### Screening crystals that contain copper for a given refractive index

Which of 13 crystals that contain copper has a refractive index of 2.64, within 0.03? The refractive index is calculated with PBEsol in the unnamed code, one candidate at a time. The band gap of each candidate is known from earlier calculations. The values are listed below.

```
candidate	band gap (eV)
CuSeCN (P6_3mc)	1.803
CuCSN (R3m)	2.079
CuCSN (P6_3mc)	1.866
CuCNO (P6_3mc)	1.351
Y2InCu3O6 (C2/m)	1.895
LaCuO2 (P6_3/mmc)	2.395
AlCu2BSe4 (I-4)	1.379
SrCu2O2 (I4_1/amd)	1.728
LiTaCu2Te4 (P-42m)	0.997
Be2AlCuS4 (I-42m)	2.197
Na2CuPS4 (I-4)	2.070
GaCuSiSe4 (I-4)	1.423
SrCu4PbO4 (I-4m2)	1.325
```

In earlier results for crystals that contain copper, the band gap and the refractive index mostly move in opposite directions. A larger band gap thus points to a lower refractive index. This guides the choice. First comes GaCuSiSe4. Its result is 2.99. The result is too high. We turn to a larger band gap and choose CuCSN (P6_3mc) (1.866 eV). It yields 2.24. By a straight line through the last two results, the target needs a band gap of about 1.630 eV. We pick SrCu2O2, whose band gap of 1.728 eV is closest. It gives 2.50. The search aimed at 2.64. From the results and the guiding rule, the band gap of the wanted crystal should fall between 1.423 eV and 1.728 eV. No untried candidate lies there. The value for SrCu2O2, 2.50, came closest. The search therefore ended without a result.